PBEsol calculations in VASP 6.6.1 are used to identify, among 12 crystals that contain nickel, a crystal whose mean nearest-neighbour distance equals 2.490 Å within 0.009 Å. One candidate is calculated at a time.

The following table gives the mean atomic mass of each candidate, which is known in advance.

| candidate | structure | mean atomic mass (u) |
|---|---|---|
| Ni3AuSn4 | P2/m | 106.0 |
| MnFe2Ni7Pd2 | P4mm | 65.9 |
| BaNi2P2O8 | R-3 | 34.2 |
| Nb2Co2NiPtSi4 | C222 | 67.0 |
| Fe2CoNi5 | P4/mmm | 58.0 |
| Co2NiRu | P-6m2 | 69.4 |
| Ni2HgSn | P-3m1 | 109.2 |
| Al2Co2NiCu | P-4m2 | 49.0 |
| ZrNiGe2 | Pmc2_1 | 73.8 |
| Zr2HfAl3Ni3 | Amm2 | 68.7 |
| Fe3Co2Ni7 | P-4m2 | 58.0 |
| CoNi2Cu | C2/m | 60.0 |

Among crystals that contain nickel, a larger mean nearest-neighbour distance has mostly been found together with a higher mean atomic mass in earlier work. The selection is guided accordingly.

Zr2HfAl3Ni3 is calculated first and gives 2.550 Å. A lower mean atomic mass is sought next because the value is too high, and CoNi2Cu, with a mean atomic mass of 60.0 u, gives 2.448 Å. A straight line through the last two results places the target at a mean atomic mass of about 63.6 u. Of the remaining candidates, MnFe2Ni7Pd2 (65.9 u) lies closest and gives 2.488 Å. MnFe2Ni7Pd2 gives 2.488 Å and thus meets the target, so no further candidates are calculated after three runs.